Find which of 15 films with (10-10) faces has an electron affinity within 0.100 eV of 3.066 eV. Each candidate is calculated in turn, using LDA in GPAW 26.7.0. The following table lists the band gap for each candidate, taken from earlier calculations.

| candidate | crystal structure | film | band gap (eV) |
|---|---|---|---|
| Al4SbAs3(10-10) | – | 14 Å, Sb at the surface | 0.61 |
| CdTe(10-10) | wurtzite | 3.9 Å | 1.70 |
| GeSn(10-10) | wurtzite | 3.7 Å, H-capped | 1.27 |
| CdSe(10-10) | – | 11 Å, Se at the surface | 1.04 |
| Cd3Se2S(10-10) | – | 11 Å, S at the surface | 1.15 |
| K2BrCl(10-10) | R-3m | 3.8 Å | 3.33 |
| SiGe3(10-10) | P6_3mc | 6.8 Å, H-capped | 0.99 |
| Cd3Te2S(10-10) | – | 12 Å, S at the surface | 0.91 |
| MgS(10-10) | P6_3mc | 10.3 Å | 2.41 |
| Cd3Te2Se(10-10) | – | 12 Å, Se at the surface | 1.04 |
| B6AsP2N3(10-10) | P31m | 8.7 Å | 0.49 |
| AlP(10-10) | wurtzite | 16.7 Å | 1.69 |
| AlN(10-10) | wurtzite | 16.1 Å | 2.81 |
| SiC(10-10) | P6_3mc | 5.3 Å, H-capped | 3.07 |
| GeS2(10-10) | P3_221 | 11.5 Å | 1.79 |

For films with (10-10) faces, earlier results show the electron affinity is mostly smaller where the band gap is larger. That points the way.

Starting with CdSe(10-10), the calculated electron affinity is 4.749 eV. The result is too high, so a crystal with a larger band gap comes next: AlN(10-10), with a band gap of 2.81 eV. It gives 3.083 eV. The result agrees with the target of 3.066 eV within the tolerance, so this is the crystal sought.